The biaxial strain in the (001) plane at which MnFeCo3Ni3 (P-4m2) reaches a target volume per atom

We determine the biaxial strain in the (001) plane at which MnFeCo3Ni3 (P-4m2) has a volume per atom of 11.07 Å³. The tolerance is 0.01 Å³. Calculations use PBE as implemented in VASP. Calculations are available only at -1, 0, +1 and +2 %.

The initial setting is 0 %. It yields 11.16 Å³.

The current result is too high. It is known that stretching a crystal usually gives it more volume. This points to −1 %, which yields 11.08 Å³.

The search is complete after two runs, as this result lies within the tolerance.